The aim was an ionisation energy of 4.724 eV for InAs (wurtzite), with a tolerance of 0.009 eV, reached by varying the thickness of a film with (10-10) faces. All runs were done in GPAW 26.7.0 at the RPBE level. The calculations used structures previously relaxed with PBEsol. Runs were available for 3.7, 7.4, 11.2 and 14.9 Å, and only for these.

The search began at 14.9 Å, which gave 4.652 eV. With the first run at the end of the range and its value too low, only one direction was left to search. The run at 7.4 Å followed and returned 4.719 eV. The search ended here, since the result was within the tolerance.